Calculations with PBEsol in the unnamed plane-wave code show at which biaxial strain in the (010) plane the density of LaAg2 (Imma) comes to 8.40 g/cm³, within 0.01 g/cm³. Only the settings 0, +1, +2 and +3 % are available for runs.

We start at +3 %. The result is 8.30 g/cm³. The value so far is too low. It is known that stretching a crystal usually lowers its density. The next run therefore used +1 % and gave 8.40 g/cm³. The value falls within the tolerance. The search took two runs in all.